Suppose a minimum direct gap of 1.5 eV is required, within 0.1 eV. Which of 12 crystals of three elements provides it? We calculate candidates one at a time, using Quantum ESPRESSO with PBE.

From earlier calculations we already have the mean nearest-neighbour distance for every candidate:

<table>
<tr><th>candidate</th><th>structure</th><th>mean nearest-neighbour distance (Å)</th></tr>
<tr><td>YAlO3</td><td>P3m1</td><td>1.959</td></tr>
<tr><td>CaGa2P2</td><td>P6_3/mmc</td><td>2.544</td></tr>
<tr><td>SrTiO3</td><td>R3m</td><td>2.052</td></tr>
<tr><td>Cd4Te3Se</td><td>Cm</td><td>2.783</td></tr>
<tr><td>SnPb2Te4</td><td>Ama2</td><td>2.929</td></tr>
<tr><td>Ba2BrN</td><td>R-3m</td><td>2.985</td></tr>
<tr><td>Li2ZnO2</td><td>P2_1/c</td><td>1.917</td></tr>
<tr><td>Ca2BrN</td><td>R-3m</td><td>2.628</td></tr>
<tr><td>Pb2TeS</td><td>R-3m</td><td>3.089</td></tr>
<tr><td>AlGa5N6</td><td>R3</td><td>1.941</td></tr>
<tr><td>LuAl3O6</td><td>R-3</td><td>1.914</td></tr>
<tr><td>CsPbI3</td><td>cubic perovskite</td><td>3.464</td></tr>
</table>

Earlier results for crystals of three elements show that those with a larger mean nearest-neighbour distance mostly have a smaller minimum direct gap. This guides the choice of the next candidate.

To start, we take LuAl3O6, which gives 4.8 eV.

To bring the value down, CsPbI3 is calculated (mean nearest-neighbour distance 3.464 Å, larger): 1.5 eV.

Here we have found the crystal in question, and no further run is needed.